I searched 9 crystals that contain gallium for a band gap of 5.3 eV, allowing 0.2 eV. The calculations were made with PBE in the unnamed code, one candidate after another.

For each candidate, the formation energy has been calculated previously and is given in the following table.

```
candidate,structure,formation energy (eV/atom)
AlGaInBSb4,Cm,0.139
Al2GaCo2Pt,Cmmm,-0.551
NaGaF4,I-4m2,-2.574
RbGaF4,I-4m2,-2.671
Ga4PN3,P3m1,-0.249
KGaF4,I-4m2,-2.665
Sc2AlGaInN5,Cm,-0.839
GaIn2P3,Imm2,-0.292
AlGa2In2As5,R3m,-0.306
```

To choose the next candidate, I relied on earlier results for crystals that contain gallium: those with a higher formation energy mostly show a smaller band gap.

The first candidate was AlGaInBSb4, for which the band gap came out as 0.0 eV.

As the value was too low, I moved to NaGaF4, whose formation energy of -2.574 eV/atom is lower. It gave 4.7 eV.

The result being too low, the next candidate was RbGaF4, which has a lower formation energy (-2.671 eV/atom). It gave 5.4 eV.

This is the crystal I was looking for, so the search ends here.